# Searching crystals with the wurtzite structure for a target maximum zone-centre phonon frequency without LO shift

This search covers 9 crystals with the wurtzite structure. The goal is a maximum zone-centre phonon frequency without LO shift of 667.06 cm⁻¹, within 20.00 cm⁻¹. Each candidate is calculated in turn with WC in SIESTA. For every candidate, the mean atomic mass is already available. The list follows.

```
candidate  mean atomic mass (u)
GaAs                       72.3
HgSe                      139.8
MgSe                       51.6
CdS                        72.2
GaN                        41.9
AlAs                       51.0
AlN                        20.5
SiSn                       73.4
AlSb                       74.4
```

Candidates are chosen with one trend in mind. In earlier results for crystals with the wurtzite structure, those with a higher mean atomic mass mostly show a lower maximum zone-centre phonon frequency without LO shift.

First, MgSe is calculated. It gives 289.96 cm⁻¹. This is too low. So a crystal with a lower mean atomic mass is next: AlN, with 20.5 u. It gives 716.75 cm⁻¹. The value is too high. The next crystal, GaN, has a higher mean atomic mass of 41.9 u. The result is 677.70 cm⁻¹. This crystal is the one that was searched for.